The task is to find, among 9 crystals that contain arsenic, a crystal with a volume per atom of 13.1 Å³, within 0.6 Å³. The volume per atom is computed for one candidate after another, using PET-OMat-S in UPET 0.3.1. The table below gives the known mean atomic mass of every candidate.

| candidate | structure | mean atomic mass (u) |
|---|---|---|
| Al2In2As3P | R3m | 67 |
| Li2Zn2AsP | R3m | 42 |
| Ga2SbAs | P3m1 | 84 |
| Mg2AsI | P3m1 | 63 |
| NaAsH6 | R-3m | 13 |
| AlSbAsP | Pmn2_1 | 64 |
| CrFeBAs | Pmn2_1 | 48 |
| CoNiAsP | Pmm2 | 56 |
| V3As | Pm-3n | 57 |

We can use a trend found in earlier results for crystals that contain arsenic. In these crystals, the volume per atom is mostly larger where the mean atomic mass is higher. That guides our choice.

The search begins with Ga2SbAs, which gives 26.9 Å³.

This is too high. So we choose a crystal with a lower mean atomic mass: CrFeBAs, with 48 u. It gives 11.3 Å³.

We draw a straight line through the last two results. It reaches the target near a mean atomic mass of 52 u. The closest candidate left is CoNiAsP (56 u), which gives 13.1 Å³.

This lies within the tolerance. The search therefore stops at this crystal.